We search for the share of In replaced by Al that brings the lattice parameter a of GaIn3P4 (P-43m) to 5.5127 Å, within 0.0200 Å, using PBE+D3 calculations in SIESTA. Only the settings 0, 33.3, 66.7 and 100 % are accessible to the calculations.

At 66.7 %, the first run yields 5.6100 Å. The result exceeds the target, but one run cannot show the direction. A second run, at 33.3 %, yields 5.7233 Å.

A straight line through the two latest results meets the target near 95 %, so 100 % is run next. It gives 5.5017 Å. This lies within the tolerance, and the search is complete.